TiTaSe2S2 (C2/m): the biaxial strain in the (100) plane is sought at which the strain normal to the plane equals -0.6 % within 0.1 %. Runs use PBE+D3(BJ) in VASP 6.6.1. The available settings are limited to -1.5, -0.75, +0.75 and +1.5 %.

The first run, at +0.75 %, gives -0.3 %. Current result: too high. Because a crystal that is stretched in a plane usually gets thinner across it, the search moves to +1.5 %. Result: -0.6 %. This is within tolerance. The search ends.